### Setting the pressure for a given volume per atom of TaNbC2 (P-6m2)

The question is at which pressure the volume per atom of TaNbC2 (P-6m2) reaches 10.626 Å³, within 0.030 Å³. It is answered by optB88-vdW calculations in CP2K. Runs may be carried out at 0, 5, 10 and 20 GPa, and at no other settings.

The first run is made at 0 GPa, and 11.279 Å³ is obtained. It is known that pressure lowers the volume per atom. With the current value too high, the search was therefore moved to 10 GPa, which gave 10.936 Å³. From a straight line through the last two results, the target is expected near 19.0 GPa. The run is made at 20 GPa and gives 10.639 Å³. With this, the target of 10.626 Å³ is met within the tolerance, and the search is ended.

The table below lists every run described above, in the order in which it was performed.

| pressure (GPa) | volume per atom (Å³) |
|---|---|
| 0 | 11.279 |
| 10 | 10.936 |
| 20 | 10.639 |